Target mean nearest-neighbour distance of Mn3Fe5 (Cmm2): scan over shear strain between [100] and [001]

The aim was to find the shear strain between [100] and [001] at which the mean nearest-neighbour distance of Mn3Fe5 (Cmm2) reached 2.353 Å, within 0.004 Å. This was answered with MACE-MPA-0 calculations in MACE 0.3.16. No runs were possible between or beyond the listed settings, which were 0, +2.25, +4.5 and +6.75 %.

The search began at 0 %, which gave 2.409 Å.

With the first run already at the end of the available settings and its result too high, only one side was left to search. The run at +2.25 % followed and gave 2.383 Å.

A linear estimate from the last two runs put the target at about +4.8 %. The run was made at +4.5 %, the nearest available, and gave 2.356 Å.

With this the target was reached within the tolerance. The search took three runs in total.